## The lattice parameter a of Li2SiPb (P6_3/mmc) as a function of pressure

The question considered here is the pressure at which Li2SiPb (P6_3/mmc) attains a lattice parameter a of 4.856 Å, with a tolerance of 0.003 Å. Calculations with PBE, carried out in GPAW, are used to answer it. Calculations are available only at 0, 0.5, 1 and 2 GPa.

A first calculation at 0 GPa yields 4.893 Å. Pressure usually shortens the lattice parameters, as is known. As the value so far is too high, the search continues with 1 GPa, which produces 4.857 Å. The result meets the target of 4.856 Å within the tolerance, so the search stops after two runs.